Screening films that contain manganese for a target maximum atomic spin moment

The target is a maximum atomic spin moment of 3.09 μB within 0.08 μB. Candidates are 8 films that contain manganese, calculated successively with PW91 in FLEUR MaX-R8.1. Before these calculations, each structure was relaxed with PBEsol.

Earlier calculations give the density of states near the Fermi level of each candidate:

```json
[
  {"candidate": "MnAlGe(001)", "crystal structure": "P4/nmm", "film": "17.5 Å", "DOS within 0.2 eV of the Fermi level (states/eV per atom)": 0.467},
  {"candidate": "Mn3FeAs2(100)", "crystal structure": "–", "film": "7 Å, Fe at the surface", "DOS within 0.2 eV of the Fermi level (states/eV per atom)": 0.808},
  {"candidate": "Mn3CuAs2(100)", "crystal structure": "–", "film": "7 Å, Cu at the surface", "DOS within 0.2 eV of the Fermi level (states/eV per atom)": 0.668},
  {"candidate": "MnZn2Se3(001)", "crystal structure": "–", "film": "8 Å, Zn at the surface", "DOS within 0.2 eV of the Fermi level (states/eV per atom)": 0.370},
  {"candidate": "Mn2As(100)", "crystal structure": "–", "film": "7 Å, Mn at the surface", "DOS within 0.2 eV of the Fermi level (states/eV per atom)": 0.714},
  {"candidate": "Mn2Fe3Co5(010)", "crystal structure": "–", "film": "10 Å, Mn at the surface", "DOS within 0.2 eV of the Fermi level (states/eV per atom)": 0.975},
  {"candidate": "MnSe(001)", "crystal structure": "–", "film": "8 Å, Mn at the surface", "DOS within 0.2 eV of the Fermi level (states/eV per atom)": 0.381},
  {"candidate": "MnFe2(0001)", "crystal structure": "CdI2 type", "film": "6.0 Å", "DOS within 0.2 eV of the Fermi level (states/eV per atom)": 1.745}
]
```

Guided by earlier results, in which films that contain manganese with a higher density of states near the Fermi level mostly show a smaller maximum atomic spin moment, the search proceeds accordingly.

We start with MnZn2Se3(001), whose maximum atomic spin moment comes out as 4.01 μB. The value is too high. Mn3CuAs2(100), with a higher density of states near the Fermi level (0.668 states/eV per atom), gives 3.14 μB. This crystal fulfils the requirement, and the search is complete after two runs.